Take 14 crystals of space group P6_3/mmc that contain gold. We're looking for a mean nearest-neighbour distance of 2.8151 Å, to within 0.0300 Å. We compute one candidate at a time, with PBE in VASP 6.6.1.

The table lists the mean atomic mass for each candidate. We have those numbers already.

\begin{tabular}{lr}
\hline
candidate & mean atomic mass (u) \\
\hline
Au & 197.0 \\
PrAuSn & 152.2 \\
AuCl & 116.2 \\
InAu2 & 169.6 \\
LaAuO2 & 92.0 \\
AgAu2 & 167.3 \\
Au2B3 & 85.3 \\
AlAuSe2 & 95.5 \\
PrCdAu & 150.1 \\
AuPbO2 & 109.0 \\
TlAuO2 & 108.3 \\
NaAu2 & 139.0 \\
Au2Bi & 201.0 \\
LaAlAu & 121.0 \\
\hline
\end{tabular}

For crystals of space group P6_3/mmc that contain gold, a higher mean atomic mass mostly goes with a larger mean nearest-neighbour distance. That is what earlier results show. So it guides our choice.

For AgAu2, the mean nearest-neighbour distance is 2.7603 Å. That's our starting point. That's below the target. We go for a higher mean atomic mass: InAu2, with 169.6 u. Result: 2.8342 Å. Good. This is the crystal we wanted.